**Tuning the thickness of a film with (10-10) faces to reach a chosen density of states near the Fermi level in AlCu (R-3m)**

The goal is a density of states near the Fermi level of 0.29 states/eV per atom for AlCu (R-3m), within 0.01 states/eV per atom. We look for the thickness of a film with (10-10) faces that gives it. The runs use PBE+rVV10L in VASP 6.6.1. One point on the geometry. The structures come from an earlier relaxation with PBEsol. The catch is that runs exist for 4.8, 5.6, 6.3 and 7.1 Å and for nothing in between.

At 6.3 Å, the first run gives 0.33 states/eV per atom.

That is too high. One run does not tell us which way to go, so we try 4.8 Å. It gives 0.38 states/eV per atom.

That step went the wrong way. So we go to the other side, to 7.1 Å. It gives 0.29 states/eV per atom.

This meets the target 0.29 states/eV per atom within the tolerance. No more runs are needed.